**Matching a target ionisation energy within films that contain potassium**

Among 8 films that contain potassium, I searched for one with an ionisation energy of 3.5 eV, to within 0.1 eV, calculating candidates one by one with PBEsol in VASP.

Below is the band gap of each candidate, taken from earlier calculations.

```
candidate       crystal structure                     film  band gap (eV)
K2S3(100)                  Cmc2_1                   14.3 Å          1.342
CsKBr2(11-20)               P-3m1                    4.7 Å          4.418
KInI2(010)                      –   12 Å, K at the surface          1.317
K2Na3Cl5(001)                   –   14 Å, K at the surface          4.726
Cs2RbKS6(010)                  Cm                    7.6 Å          1.669
KAgTe(100)                 P4/nmm                    9.4 Å          0.902
KSeCN(010)                   Pbcm                   16.7 Å          3.607
K2SeCl2O5(010)                  –  11 Å, Se at the surface          2.324
```

For films that contain potassium, earlier results suggest that the ionisation energy is mostly higher when the band gap is larger. I pick the next candidate with this in mind.

1. I start with KSeCN(010), which gives 5.6 eV.
2. The result is too high. Next is KAgTe(100), whose band gap is smaller at 0.902 eV, and it gives 3.5 eV.

The result is close enough to 3.5 eV, which makes this the crystal I was after.